**Finding the pressure that gives AlSbO4 (P3_121) its wanted lattice parameter a**

Calculations with PBE in VASP tell us at which pressure the lattice parameter a of AlSbO4 (P3_121) equals 4.8754 Å within 0.0200 Å. Only the settings 0, 1.5, 3 and 6 GPa are available for a run, and the search stays within them.

The first run, at 0 GPa, gives 5.3277 Å. The current result is too high. Since pressure usually shortens the lattice parameters, the next run moves to 1.5 GPa, which gives 5.1884 Å. The last two runs, joined by a straight line, point to about 4.9 GPa. At 6 GPa, the nearest available setting, we find 4.8851 Å. The search ends here, since the result matches 4.8754 Å within the tolerance.